### GaInO3 (R-3): volume per atom as controlled by strain along [1-100] under uniaxial stress

The question addressed here is what strain along [1-100] under uniaxial stress gives GaInO3 (R-3) a volume per atom of 11.363 Å³, to within 0.004 Å³. Each step is a calculation with PBEsol, carried out in CP2K. The available settings are limited to -2.4, -1.6, -0.8 and 0 %.

Run 1 is at 0 % and gives 11.391 Å³. The value so far is too high. Since stretching a crystal usually gives it more volume, the next run used -0.8 %, which gave 11.363 Å³. The result at -0.8 %, 11.363 Å³, is within tolerance. In total, two runs were needed.